Screening crystals of space group P31m that contain arsenic for a prescribed band gap

Among 10 crystals of space group P31m that contain arsenic, one is to be found whose band gap equals 0.5 eV within a tolerance of 0.1 eV. The candidates are calculated one after another, with PBEsol in the unnamed code.

The table below lists the mean nearest-neighbour distance of the candidates, taken from earlier calculations.

```
candidate,mean nearest-neighbour distance (Å)
Ga6AsN5,1.991
Al3In3Sb2As3P,2.510
Cs3As5O9,1.965
Eu3Zn6As5P,2.574
Al5InAs6,2.466
Rb3As5O9,1.937
Zn6As3BrCl2,2.413
Al2Ga3InAs6,2.463
Ga6As5N,2.238
K3As5O9,1.904
```

The selection is guided by earlier results for crystals of space group P31m that contain arsenic, in which a larger mean nearest-neighbour distance mostly accompanies a smaller band gap.

1. For Eu3Zn6As5P, taken first, the band gap comes out as 0.0 eV.
2. This is too low, so a crystal with a smaller mean nearest-neighbour distance is taken next: Al5InAs6, whose mean nearest-neighbour distance is 2.466 Å. It gives 1.5 eV.
3. Drawing a straight line through the two most recent results places the target near a mean nearest-neighbour distance of 2.538 Å. The candidate closest to this is Al3In3Sb2As3P (2.510 Å), which yields 0.4 eV.

This crystal meets the target within the tolerance, and no further candidates are examined after three runs.